Zn2Cd4Te3Se3 (Cm): the share of Cd replaced by Al required for a given lattice parameter c

The question was at which share of Cd replaced by Al the lattice parameter c of Zn2Cd4Te3Se3 (Cm) reaches 10.4874 Å, within 0.0060 Å. It was answered by calculations with PBE in GPAW. Runs can only be carried out at the following settings: 0, 8.33, 12.5 and 25 %.

The search was started at 12.5 %, where 10.4743 Å was obtained. Too low a value was obtained, and one run does not show which way to go. A second run at 8.33 % gave 10.5055 Å. Neither 8.33 % nor 12.5 % gives a result within the tolerance, although the target of 10.4874 Å lies between their results and no available setting lies between them. The closest value, 10.4743 Å, was obtained with 12.5 %. The target would be reached at about 10.7 % on a straight line between the two.